The task is to identify which of 12 crystals of space group R3m that contain nitrogen has a minimum optical phonon frequency of 46.8 cm⁻¹ within 4.0 cm⁻¹. Candidates are calculated one after another with PET-MAD-S 1.6, using UPET.

The candidates are listed below together with their bulk modulus, taken from earlier calculations.

```
candidate   bulk modulus (GPa)
TiNb4C2N3               246.56
In5As2P2N                67.39
Al5As2P2N                86.39
AlAuN2                  160.62
ZrTi2Ta2N5              239.45
ZrMoCN                  264.06
HfTi3CN3                234.84
AlGa4As3N2               94.98
AlGa4As4N                77.71
Ga5As2P2N                82.62
ZrHfN2                  183.14
Si4GePbN8               235.10
```

Earlier results for crystals of space group R3m that contain nitrogen show that those with a higher bulk modulus mostly have a higher minimum optical phonon frequency. This was used to guide the choice of candidates. Starting with TiNb4C2N3, a value of 87.5 cm⁻¹ is obtained. With the result above the target, AlAuN2 is selected next for its lower bulk modulus of 160.62 GPa. This yields 108.4 cm⁻¹. The result for AlAuN2 moved away from the target, contrary to the rule of thumb, so the bulk modulus alone does not determine the outcome. The search is continued. A crystal with a lower bulk modulus is required because the result lies above the target. In5As2P2N, with a bulk modulus of 67.39 GPa, is calculated next and gives 34.2 cm⁻¹. The straight line through the latest two results reaches the target near a bulk modulus of 83.22 GPa. Ga5As2P2N, whose bulk modulus of 82.62 GPa is the closest of the remaining candidates, is calculated next and gives 53.0 cm⁻¹. From a linear estimate, a bulk modulus of about 77.60 GPa is expected to give the target. The calculation is therefore performed for AlGa4As4N (77.71 GPa), the closest remaining candidate, giving 46.2 cm⁻¹. This crystal is thus the one sought, and no further candidates were calculated. In total, five runs were made.